Target: a uniaxial stress of −2.7 GPa for Zn3Cd2Se2S3 (R3m), with a tolerance of 0.3 GPa. We vary the strain along [0001] under uniaxial stress and calculate each case with PBEsol in Quantum ESPRESSO. The settings we can actually compute are -3, -1.5, +1.5 and +3 %, and no others.

Starting from −1.5 %, we obtain −1.3 GPa. The current value is too high, and more stretching needs more tensile stress. So the next run uses −3 %. The result is −2.7 GPa. That is inside the tolerance. No further runs are needed.